The question here is which of 12 aluminium vacancies has a defect formation energy of 9.2 eV, to within 0.2 eV. We calculate the defect formation energy for one candidate at a time with r2SCAN in VASP 6.6.1. The outward shift of the neighbours of each candidate is already known from earlier calculations and is listed below.

| candidate | crystal structure | defect | mean outward shift of neighbours (Å) |
|---|---|---|---|
| TiAl3 | Cmmm | Al vacancy (next to 10 Al and 2 Ti), cell of 35 atoms | −0.031 |
| Al2Au | antifluorite | Al vacancy, cell of 23 atoms | 0.048 |
| InAlSb2 | P-4m2 | Al vacancy, cell of 31 atoms | −0.254 |
| Al5GaN6 | P3m1 | Al vacancy (site 1 of 5), cell of 47 atoms | 0.209 |
| HfNb3Al2C2 | P3m1 | Al vacancy (next to 6 Al and 6 Nb), cell of 31 atoms | −0.017 |
| TiAl6Mo | C2/m | Al vacancy (next to 8 Al, 2 Mo and 2 Ti), cell of 23 atoms | −0.019 |
| AlP | Pa-3 | Al vacancy, cell of 31 atoms | 0.133 |
| BaAl9Fe2 | P6/mmm | Al vacancy (10-fold site), cell of 23 atoms | 0.017 |
| HfAl3 | I4/mmm | Al vacancy (site 1 of 3), cell of 31 atoms | −0.013 |
| Al9CuAg2 | P4/mmm | Al vacancy (site 3 of 4), cell of 23 atoms | −0.058 |
| TiNbAl6 | C2/m | Al vacancy (next to 8 Al, 2 Nb and 2 Ti), cell of 23 atoms | −0.012 |
| Al2CO | P-6m2 | Al vacancy (next to 3 C and 2 O), cell of 31 atoms | 0.107 |

Earlier results for aluminium vacancies show that those with a larger outward shift of the neighbours mostly have a higher defect formation energy, which guides the choice.

We start with the Al vacancy in TiAl6Mo, which gives 1.9 eV.

Too low, then, so we look for a larger outward shift of the neighbours and pick the Al vacancy in Al5GaN6 (0.209 Å). The result is 9.1 eV.

The result meets the target of 9.2 eV, so this is the crystal we wanted.